## Finding the share of Rb replaced by K that gives CsRb3I2Br2 (I4/mmm) the wanted density

At which share of Rb replaced by K does the density of CsRb3I2Br2 (I4/mmm) reach 3.18 g/cm³, within 0.02 g/cm³? To answer this, we ran PBE calculations in GPAW. Runs exist for 0, 33.3, 66.7 and 100 % and for no other settings.

Starting at 100 %, we get 2.97 g/cm³.
At the end of the range, the first run gave a value that is too low. That leaves settings on one side only. Next is 33.3 %, which gives 3.19 g/cm³.
That counts as a match for the target, and the search ends here after two runs.
Between the runs, an interpolated estimate for exactly 3.18 g/cm³ is about 36.3 %.